# Finding the share of As replaced by P that gives K5AuAs2 (P6_3/mmc) a chosen mean nearest-neighbour distance

The goal here is to find the share of As replaced by P at which K5AuAs2 (P6_3/mmc) has a mean nearest-neighbour distance of 2.957 Å, within 0.004 Å. We answer this with PET-OMAD-S, using UPET 0.3.1. Keep in mind that the settings are fixed in advance. Only 0, 25, 50, 75 and 100 % can be used.

The first run, at 100 %, gives 2.901 Å. The first run was made at an extreme setting, and the result was below the target. This leaves settings on one side only. We therefore try 75 % next and obtain 2.917 Å. Since the last step fell short of the target, we go on to 25 %. The result is 2.958 Å. With this result close enough to 2.957 Å, the search ends after three runs.